### The minimum direct gap of Ga5In2P7 (R3m) and the strain along [1-100] under uniaxial stress needed to reach a given value

We now ask at which strain along [1-100] under uniaxial stress the minimum direct gap of Ga5In2P7 (R3m) reaches 0.833 eV, to within 0.020 eV, and we answer this with calculations using PBEsol in Quantum ESPRESSO. We should keep in mind that runs are possible only at 0, +1.5, +3 and +4.5 %.

The first run, at 0 %, gives 0.930 eV. The first run was made at one end of the range of settings, and its value came out too high. Only settings on one side of it are left to try, so we turn next to +3 %, which gives 0.712 eV. A straight line through the last two runs reaches the target at about +1.3 %. The nearest available setting is +1.5 %, which gives 0.830 eV. The result therefore lies close enough to the target of 0.833 eV, and we stop after three runs.